To determine the share of N replaced by C that gives TaNbN (P31m) a mean nearest-neighbour distance of 2.1791 Å (within 0.0010 Å), I performed calculations with PET-MAD-S 1.6 in UPET. The available data are limited to the settings 0, 33.3, 66.7 and 100 %.

The first run, at 33.3 %, gives 2.1621 Å. Being below the target, this result calls for a second run to establish the direction. At 100 % I obtain 2.1797 Å.

This meets the target of 2.1791 Å within the tolerance, which concludes the search. An interpolation between the runs puts the setting for exactly 2.1791 Å at roughly 97.7 %.